# Finding the pressure at which ZrHfBr3Cl3 (P31m) reaches a given volume per atom

At which pressure does ZrHfBr3Cl3 (P31m) have a volume per atom of 27.6 Å³, within 0.1 Å³? The calculations below, done with PBE+D3(BJ) in VASP 6.6.1, answer this. Settings other than 0, 0.5, 1, 1.5 and 2 GPa cannot be run.

At 0 GPa, the first run gives 28.6 Å³.

The value so far is too high. Since pressure lowers the volume per atom, the next run was 0.5 GPa, which gave 27.6 Å³.

This meets the target of 27.6 Å³ within the tolerance, and the search stops after two runs.